At which thickness of a film with (001) faces does the mean nearest-neighbour distance of Pt2Ir (Immm) reach 2.680 Å, within 0.002 Å? Calculations with MACE-MPA-0 in MACE 0.3.16 can answer this. Runs were possible at a fixed set of settings only. These were 4.2, 8.3, 12.5 and 16.7 Å.

The first run is at 8.3 Å. It gives 2.696 Å.

The result is above the target. We need a second point to learn the direction. At 4.2 Å, we get 2.679 Å.

That is within the tolerance, and the search ends.